Which of 14 crystals of four elements reaches a band gap of 0.431 eV, within 0.100 eV? We answer this with r2SCAN in GPAW, calculating one candidate at a time. The crystal structures come from an earlier relaxation with PBEsol. Below, we list the mean atomic mass that is already known for each candidate.

```
candidate            mean atomic mass (u)
Zr2HfNbO8 (I-42m)                   48.49
Al3NiCuPt (P4mm)                    66.38
NaAgRe2O8 (I-4)                     52.61
InFeH2Se4 (Pm)                      61.07
ZrCo6Si2Ge4 (P-6m2)                 60.89
In2Ag2Te3Se (C2)                   113.39
RbLiTa2O6 (Fm-3m)                   55.03
GaPb2SbO6 (P4/mmm)                  70.19
NaTi2BiO6 (Fm-3m)                   42.37
Zn3CdSe2S2 (Cmm2)                   66.33
HfSi4GeN8 (I-4)                     33.97
AlGa2SbAs2 (C2)                     73.01
Na2SnAs2S6 (P-3)                    46.08
ScGaIn2O6 (R3)                      44.03
```

Earlier results for crystals of four elements show that those with a higher mean atomic mass mostly have a smaller band gap. This guides the choice among the candidates. We start with ScGaIn2O6, whose band gap comes out as 2.987 eV. The result exceeds the target. We pick AlGa2SbAs2, with a higher mean atomic mass of 73.01 u, and obtain 1.015 eV. To bring the value down, the next candidate is In2Ag2Te3Se, with a higher mean atomic mass of 113.39 u. It gives 0.490 eV. That matches the target of 0.431 eV within the tolerance, and the search ends after three runs.